To find the pressure at which Pb (fcc) has a Young's modulus of 36.88 GPa (within 0.50 GPa), I did a series of PBEsol runs with Quantum ESPRESSO. We can run at 0, 1, 2 and 4 GPa, but not at anything in between or beyond those.

I started at 2 GPa, which gave 39.10 GPa.

Too high, then, though from one point there's no telling which way to go. I therefore did a second run at 1 GPa, which came out at 36.80 GPa.

That falls within the tolerance, so no further runs were needed.

Interpolating between the runs, exactly 36.88 GPa would be reached at about 1.03 GPa.